# Adjusting share of Sn replaced by Ge to reach a specified density in SiSn (rock salt)

The aim is to find the share of Sn replaced by Ge at which SiSn (rock salt) has a density of 5.116 g/cm³, within 0.040 g/cm³. Each run is a PBE calculation in the unnamed plane-wave code. Only the settings 0, 25, 50, 75 and 100 % are available for runs.

The first run, at 0 %, gives 5.400 g/cm³. The value from the first run, taken at a range limit, exceeds the target. The search continues on the one open side with 50 %, which gives 5.018 g/cm³. The target is bracketed by 0 % and 50 %. Running at 25 %, in between, gives 5.208 g/cm³. The target, 5.116 g/cm³, lies between the results for 25 % and 50 %, which are adjacent settings. Both miss the tolerance. Closest: 25 % (5.208 g/cm³). A straight line between the two points gives about 37 %.